The elastic constant C11 of 9 crystals of space group P6/mmm is not yet known. One with 210.5 GPa, within 10.0 GPa, is wanted. They are calculated one at a time with SevenNet-l3i5 in SevenNet 0.13.0.

The candidates and their formation energies from earlier calculations are listed in the table.

```
candidate  formation energy (eV/atom)
Ni3CuSn2                       −0.068
LaCo3Si2                       −0.660
LaFe3Si2                       −0.502
TiB2                           −1.078
Ni3AuSn2                       −0.130
MgFeB4                         −0.211
SrHfCu10                       −0.028
Cs2Zn3N2O                      −0.013
YCo3NiB                        −0.361
```

In crystals of space group P6/mmm, formation energy and elastic constant C11 mostly move in opposite directions, according to earlier results. So a higher formation energy points to a lower elastic constant C11. This guides the choice. LaCo3Si2 goes first and gives 221.6 GPa. This is above the target. A candidate with a higher formation energy is needed, and LaFe3Si2 (−0.502 eV/atom) is chosen. It gives 204.6 GPa. This is the crystal that was sought. The search ends.